### What strain along [0001] under uniaxial stress gives FeTe (NiAs type) the Fermi velocity we are after

Our target is a Fermi velocity of 3.549 ×10⁵ m/s for FeTe (NiAs type), within 0.005 ×10⁵ m/s, and the setting to vary is the strain along [0001] under uniaxial stress. Each run is a PBE+rVV10L calculation in VASP. The structures used here come from an earlier relaxation with PBEsol, a different method from the one used for the values. Only certain settings are open to the calculations here, namely -1, -0.5, 0, +0.5 and +1 %.

At 0 %, the starting point, the result is 3.508 ×10⁵ m/s. So far the value is too low, and with a single run there is no telling which direction helps. At +0.5 %, the second run gives 3.481 ×10⁵ m/s. The step took us in the wrong direction. Going the other way, to −0.5 %, yields 3.539 ×10⁵ m/s. The direction was right but the step too short, so the next run goes further, to −1 %, and yields 3.565 ×10⁵ m/s. No setting meets the target of 3.549 ×10⁵ m/s. It lies between the values for the adjacent settings −1 % and −0.5 %, and both fall outside the tolerance. −0.5 % comes closest, with 3.539 ×10⁵ m/s. A simple linear interpolation puts the crossing point at around −0.69 %.